**Search over pressure for a target mean nearest-neighbour distance in Mg3Al2O6 (R3m)**

The aim here is to find the pressure at which the mean nearest-neighbour distance of Mg3Al2O6 (R3m) reaches 1.878 Å within 0.002 Å, using rigid-ion Morse calculations in LAMMPS. Runs are available at 0, 4, 8 and 12 GPa and at no other settings, which means the setting in question can only be one of these.

Starting at 0 GPa, the calculation gives 1.918 Å. It is known that pressure usually brings the atoms closer together. With the current value too high, this pointed the search toward 4 GPa, and the run there gave 1.904 Å. Drawing a straight line through the two most recent points puts the target at roughly 11.4 GPa, and the run at 12 GPa, the nearest available setting, yields 1.879 Å. This satisfies the tolerance, and the search is complete.